**Adjustment of biaxial strain in the (001) plane to a target mean nearest-neighbour distance in TiN (rock salt)**

The target is a mean nearest-neighbour distance of 2.119 Å for TiN (rock salt), with a tolerance of 0.001 Å. The biaxial strain in the (001) plane is varied between runs, each calculated with optB88-vdW in CP2K. At settings other than 0, +0.75, +1.5 and +2.25 %, no runs could be done.

A first run is made at 0 %. It gives 2.125 Å. Since the search began at an end of the range and the result there is too high, only one side of the range is left to examine. The calculation at +1.5 % gives 2.112 Å.

A linear estimate from the last two results places the target near +0.69 %. The run is made at +0.75 %, the closest available setting, and yields 2.118 Å. With this value the tolerance is met, and the search is complete.